### Search over pressure for a chosen lattice parameter b in Lu2Si2O7 (C2/m)

Runs with HSE06 in the unnamed plane-wave code are used to locate the pressure at which the lattice parameter b of Lu2Si2O7 (C2/m) equals 8.400 Å, within 0.020 Å. Available settings for the runs: 0, 4, 8, 12 and 16 GPa. No other values can be run.

The first calculation, at 8 GPa, yields 8.660 Å. With the value too high, 12 GPa is taken next, since pressure usually shortens the lattice parameters. Obtained: 8.536 Å. From a linear estimate through the last two points, the target lies at about 16.4 GPa. The nearest setting available is 16 GPa, which gives 8.391 Å. The target was 8.400 Å, and this result is within tolerance. Done.